# Finding the biaxial strain in the (001) plane that gives Al4Co2NiIr (Pmmm) a chosen volume per atom

This section follows a search for the biaxial strain in the (001) plane at which the volume per atom of Al4Co2NiIr (Pmmm) equals 12.078 Å³ within 0.009 Å³, using MACE-MPA-0 in MACE 0.3.16. We cannot choose the setting freely, because runs are possible only at -2.25, -1.5, -0.75 and 0 %.

Our first run is at 0 %. It gives 12.272 Å³. As stretching a crystal usually gives it more volume, and the present value is too high, the search moves towards −1.5 %. With this setting we obtain 12.136 Å³. The linear estimate from the last two runs is about −2.14 %. The nearest available setting is −2.25 %, and there the value is 12.084 Å³. This is within the tolerance of the target, so the search ends here.

All of the runs discussed so far are collected in the following table in the order they were carried out.

```
strain (%)  volume per atom (Å³)
0                         12.272
−1.5                      12.136
−2.25                     12.084
```